Here we search for the biaxial strain in the (0001) plane that gives HfSe2 (CdI2 type) a maximum zone-centre phonon frequency without LO shift of 232.4 cm⁻¹, within 1.0 cm⁻¹, using PET-OMat-S+D3(BJ) in UPET 0.3.1. Only the settings -3, -1.5, 0, +1.5 and +3 % are available for runs.

The search begins at −1.5 %, which gives 226.0 cm⁻¹. We are too low, and a single run says nothing about the direction. So we also run at 0 %, which gives 220.6 cm⁻¹.

Draw a straight line through the last two results: it hits the target near −3.3 %. The nearest setting we can use is −3 %, and it gives 232.0 cm⁻¹. The result is within the tolerance, so no more runs are needed. The search took three runs.